The question here is at which biaxial strain in its plane the film height of GeBi2Te4 (single layer) reaches 11.021 Å, within 0.020 Å. We answer it with PBE calculations in GPAW 26.7.0. Keep in mind that runs are possible only at 0, +1, +2 and +3 %, and at no other setting.

We begin at 0 %, which gives 11.328 Å. Starting at the edge of the available settings gave a value above what we want. Nothing lies past that edge, so the search can only continue inward, with +1 %. That run gives 11.224 Å. A straight line through the last two runs reaches the target at about +3.0 %. The nearest setting we can use is +3 %, and it gives 11.021 Å. That is within the tolerance of the target, so the search ends here.